Among 11 crystals that contain boron, I looked for one with a minimum direct gap of 3.3 eV, within 0.1 eV, calculating the minimum direct gap with rVV10 in the unnamed plane-wave code for one candidate at a time. As a starting point, here are the formation energies of the candidates from earlier calculations.

\begin{tabular}{lr}
\hline
candidate & formation energy (eV/atom) \\
\hline
AlB2Sb3 (Amm2) & 0.7577 \\
AlB2PN2 (Cm) & -0.5867 \\
InB2PN2 (Cm) & -0.1949 \\
InBN2 (Pmma) & 0.0354 \\
BN (R3m) & -1.3237 \\
AlGa2BP4 (Pmm2) & 0.1294 \\
AlBN2 (Pmma) & -0.8948 \\
Al3B4N7 (Cm) & -0.9825 \\
GaB2PN2 (Cm) & -0.3825 \\
AlB3N4 (P-6m2) & -0.6694 \\
AlB5P6 (P-62m) & 0.0303 \\
\hline
\end{tabular}

The search was guided by a trend seen in earlier results for crystals that contain boron, namely that a higher formation energy mostly comes with a smaller minimum direct gap.

The search began with GaB2PN2, which gave 1.6 eV. The result being too low, the next candidate was Al3B4N7, which has a lower formation energy (-0.9825 eV/atom). It gave 3.3 eV. This crystal is therefore the one sought, found after two runs.